# Finding the biaxial strain in the (001) plane that gives KI (CsCl type) a chosen minimum direct gap

Using G0W0@PBE in VASP 6.6.1, we search for the biaxial strain in the (001) plane at which the minimum direct gap of KI (CsCl type) comes to 5.430 eV, allowing a deviation of 0.020 eV. We take the crystal structures from relaxations carried out beforehand with PBE. We can run the calculation only at 0, +1, +2 and +3 %.

We begin at 0 % and obtain 5.632 eV.
With the first run at the outermost setting and its value too high, all remaining settings lie on a single side. The calculation therefore continues with +1 %, which yields 5.530 eV.
Drawing a straight line through the last two results, we expect the target at about +2.0 %. The nearest setting we can use is +2 %, which yields 5.427 eV.
The value falls within the tolerance, which concludes the search.